Searching films with (001) faces that contain carbon for a given density of states near the Fermi level

I look for a density of states near the Fermi level of 0.13 states/eV per atom, within 0.02 states/eV per atom, among 10 films with (001) faces that contain carbon. The calculations are done with PBE in the unnamed code, one crystal at a time. I start from the mean nearest-neighbour distance of the candidates, which is known from earlier calculations:

```
candidate,crystal structure,film,mean nearest-neighbour distance (Å)
Hf2TiCN2(001),I4/mmm,13.7 Å,2.1929
TiC(001),rock salt,17.2 Å,2.1323
Ti6CN5(001),Cmmm,6.4 Å,2.0718
Nb3Mo2C5(001),–,"11 Å, Mo at the surface",2.1637
Ta2C(001),Fd-3m,6.6 Å,2.1580
Hf2Nb3C5(001),–,"11 Å, Hf at the surface",2.2078
HfC(001),rock salt,13.9 Å,2.2788
NbC(001),rock salt,13.5 Å,2.1840
Ti2Nb3C5(001),–,"11 Å, Ti at the surface",2.1488
HfTa2C3(001),Immm,19.2 Å,2.2286
```

I rely on a pattern seen earlier for films with (001) faces that contain carbon: those with a larger mean nearest-neighbour distance mostly show a lower density of states near the Fermi level.

My first choice is Hf2Nb3C5(001), with a result of 0.31 states/eV per atom. The result is too high. The next candidate should have a larger mean nearest-neighbour distance, so I take HfC(001), with 2.2788 Å, and obtain 0.13 states/eV per atom. This is near enough to 0.13 states/eV per atom, and I take this crystal as the one sought.